Sought is the biaxial strain in the (010) plane at which K4BrCl3 (Pmmm) has a density of 2.832 g/cm³, within 0.009 g/cm³. Calculations with LDA in CP2K are used. Results can be obtained at -2.4, -1.2, 0, +1.2 and +2.4 % and at no intermediate or additional settings.

Starting at -2.4 %, the result is 2.901 g/cm³. It is known that stretching a crystal usually lowers its density. With the current value too high, 0 % was therefore chosen next, and 2.813 g/cm³ was obtained. The results at -2.4 % and 0 % bracket the target. The next run, at -1.2 %, gives 2.856 g/cm³. The target of 2.832 g/cm³ is bracketed by the adjacent settings -1.2 % and 0 %, neither of which is close enough. The best available result is therefore 2.813 g/cm³, from 0 %. A straight line between the two results reaches 2.832 g/cm³ at approximately -0.5 %.

The runs are summarised in the following table, in order of execution.

```
strain (%)	density (g/cm³)
-2.4	2.901
0	2.813
-1.2	2.856
```